This section seeks the share of Sb replaced by As at which Ga2SbP (P-4m2) attains a lattice parameter b of 5.6111 Å, to within 0.0100 Å, using PBE as implemented in the unnamed plane-wave code. Calculations are available only at 0, 33.3, 66.7 and 100 %, so the answer can be given only in terms of these settings.

The first setting tried is 66.7 %, which gives 5.6905 Å. This value is above the target, and to find out which way to proceed a second run is made at 0 %, which gives 5.8403 Å. The change took the result further from the target, so the next calculation is made on the other side, at 100 %, and returns 5.6159 Å. Since this agrees with the target of 5.6111 Å within the tolerance, no further runs are needed.